**Selection among films with (100) faces that contain silicon by work function**

Among 15 films with (100) faces that contain silicon, one with a work function of 4.769 eV to within 0.080 eV is sought. Candidates are calculated one after another, using PBE in SIESTA.

The table below lists the mean nearest-neighbour distance of each candidate, taken from earlier calculations.

| candidate | crystal structure | film | mean nearest-neighbour distance (Å) |
|---|---|---|---|
| VNi4Si2Ge(100) | – | 9 Å, V at the surface | 2.344 |
| TiNi4Si2Ge(100) | – | 9 Å, Ti at the surface | 2.357 |
| TiSi2(100) | Fddd | 3.6 Å | 2.484 |
| Ni4PtSi2Ge(100) | – | 9 Å, Pt at the surface | 2.353 |
| HfCoNiSi2(100) | I-4m2 | 7.4 Å | 2.332 |
| NiPtSi2(100) | Pmn2_1 | 10.6 Å | 2.337 |
| BaSi(100) | – | 8 Å, Ba at the surface | 2.922 |
| LaIrSi3(100) | I4mm | 8.6 Å | 2.543 |
| HfCo2Si2(100) | I4/mmm | 7.4 Å | 2.346 |
| NiIrSi2(100) | Pmn2_1 | 7.0 Å | 2.321 |
| HfNi2Si2(100) | I4/mmm | 3.7 Å | 2.347 |
| BaCa2Si3(100) | – | 8 Å, Ca at the surface | 2.827 |
| NiSi(100) | Pnma | 5.1 Å | 2.294 |
| NiPtSiGe(100) | Pmn2_1 | 7.1 Å | 2.365 |
| Ti2SiGe3(100) | C2 | 6.4 Å | 2.598 |

For films with (100) faces that contain silicon, earlier results indicate that the work function is mostly smaller where the mean nearest-neighbour distance is larger. This trend is used to select the next candidate.

Starting with NiIrSi2(100), the calculated work function is 4.631 eV.

The result is too low. The next candidate therefore has a smaller mean nearest-neighbour distance: NiSi(100), at 2.294 Å, which gives 4.709 eV.

With this result the target of 4.769 eV is met within the tolerance, and the search among the crystals ends here.